I looked for a crystal among 9 crystals of space group P2_13 that contain selenium with a lattice parameter a of 6.0327 Å, give or take 0.0200 Å. Each candidate was calculated in turn with PBEsol in the unnamed plane-wave code.

I had the mean atomic mass for every candidate beforehand. Here it is:

| candidate | mean atomic mass (u) |
|---|---|
| PdAsSe | 87 |
| PdTeSe | 104 |
| SnSeO | 71 |
| PbSeO | 101 |
| NiSbSe | 86 |
| RuTeSe | 103 |
| ZrSeO | 62 |
| MoSeO | 64 |
| GeSeO | 56 |

In earlier results for crystals of space group P2_13 that contain selenium, the lattice parameter a is mostly larger when the mean atomic mass is higher. This trend guides the choice.

The first candidate is SnSeO, and its lattice parameter a comes out as 5.9009 Å.

Below the target, so I went to a higher mean atomic mass. NiSbSe (86 u) gives 6.0278 Å.

That is close enough to 6.0327 Å, so the search ends with this crystal.